Among 8 crystals of three elements, we looked for a mean nearest-neighbour distance of 2.5204 Å, within 0.0300 Å. The mean nearest-neighbour distance was computed with optB86b-vdW in VASP for one candidate at a time. The table lists the mean atomic mass of each candidate, which was already known.

```
candidate,mean atomic mass (u)
LiCdAu6 (P4/mmm),163
Hf3Se2S4 (P3m1),91
TaVN2 (P-6m2),65
TiTaC2 (P4/mmm),63
Sr2AuSb (Heusler),123
HfNbC2 (P4/mmm),74
GaHgTe2 (I4/mcm),131
In2Ni3Cu (P-6m2),78
```

We guided the choice by a trend seen in earlier results for crystals of three elements. Those with a higher mean atomic mass mostly show a larger mean nearest-neighbour distance. The first calculation, for TiTaC2, gives 2.1971 Å. The value is too low. The next candidate, Hf3Se2S4, has a higher mean atomic mass of 91 u and gives 2.5718 Å. The linear estimate for the mean atomic mass is 87 u. Among those left, In2Ni3Cu is closest, at 78 u. Its value is 2.5092 Å. The result lies within the tolerance. This crystal is the one sought for a target of 2.5204 Å, found after three runs.